This search covers 12 films that contain phosphorus. The goal is an ionisation energy of 5.05 eV within 0.08 eV, and we calculate candidates one at a time using r2SCAN in VASP. From earlier calculations, the mean nearest-neighbour distance is already known for every candidate:

| candidate | crystal structure | film | mean nearest-neighbour distance (Å) |
|---|---|---|---|
| Ga2In3As3P2(11-20) | R3m | 6.2 Å | 2.48 |
| Ga3InAs2P2(010) | Cm | 10.0 Å | 2.39 |
| Ga5Sb2As2P(11-20) | R3m | 4.1 Å | 2.43 |
| Al4InSb4P(100) | I-4 | 9.6 Å | 2.59 |
| B2PN(11-20) | R3m | 8.7 Å | 1.63 |
| SrCaPCl(110) | P4/mmm | 12.1 Å | 2.88 |
| B3P2N(100) | Imm2 | 6.0 Å | 1.64 |
| AlBPN(11-20) | P3m1 | 7.9 Å | 1.71 |
| BaCd2P2(10-11) | P-3m1 | 6.9 Å | 2.73 |
| In3As2P(100) | I-4m2 | 4.3 Å | 2.54 |
| GaBP2(11-20) | R3m | 3.5 Å | 1.98 |
| Mg3P2(111) | Pn-3m | 13.9 Å | 2.54 |

Past results for films that contain phosphorus point the way: a larger mean nearest-neighbour distance has mostly come with a lower ionisation energy, and the choice follows from that.

Our first calculation is for B3P2N(100) and gives 5.78 eV.

The result is too high, so the next mean nearest-neighbour distance should be larger. GaBP2(11-20) has 1.98 Å. It gives 5.87 eV.

With GaBP2(11-20), the result went the wrong way despite the rule of thumb. The mean nearest-neighbour distance is not the whole story, but we continue. Being too high, this points towards a larger mean nearest-neighbour distance. The candidate Ga5Sb2As2P(11-20), with a mean nearest-neighbour distance of 2.43 Å, gives 5.33 eV.

A linear estimate based on the last two results gives a mean nearest-neighbour distance of roughly 2.66 Å. Among those left, BaCd2P2(10-11) is closest at 2.73 Å. Its result is 3.69 eV.

A straight line through the last two results puts the target at a mean nearest-neighbour distance of about 2.48 Å. Of the candidates left, Ga2In3As3P2(11-20) comes nearest (2.48 Å), and it gives 5.31 eV.

Being too high, this points towards a larger mean nearest-neighbour distance. The candidate Al4InSb4P(100), with a mean nearest-neighbour distance of 2.59 Å, gives 5.08 eV.

This is the crystal we were looking for, so the search stops here.